This search looks for a median optical transition energy of 7.4 eV, within 0.3 eV, among 12 crystals of three elements. Each candidate is calculated in turn, using r2SCAN+D3(BJ) in VASP.

Earlier calculations provide the band gap for all candidates, as listed here.

| candidate | structure | band gap (eV) |
|---|---|---|
| Mg2ZnAs2 | P3m1 | 0.966 |
| SiSbTe3 | R-3 | 0.739 |
| ScNbF8 | Amm2 | 4.641 |
| SiSbS3 | R-3 | 1.053 |
| Hg4Se3S | Cm | 1.256 |
| Hg4Se3S | Cc | 1.392 |
| Bi2TeSe2 | R-3m | 0.994 |
| Zr2PtS6 | P-31m | 1.474 |
| NbInF8 | Amm2 | 4.741 |
| NbAlF8 | Amm2 | 4.809 |
| Hg4Se3S | Pm | 1.241 |
| Hg4Se3S | P-1 | 1.305 |

In earlier results for crystals of three elements, the band gap and the median optical transition energy mostly rise together. A larger band gap points to a higher median optical transition energy. This guides the search.

First candidate: SiSbTe3. Result: 2.7 eV. This is too low. So a crystal with a larger band gap is next: ScNbF8, with 4.641 eV. It gives 10.0 eV. Too high. We pick a candidate with a smaller band gap, Zr2PtS6 (1.474 eV). The result is 3.7 eV. No crystal was found. The band gap of the wanted crystal is expected to lie between 1.474 eV and 4.641 eV, given the results and the rule that guided the search. None of the remaining candidates falls there. The nearest value came from ScNbF8: 10.0 eV. The search used three runs in total.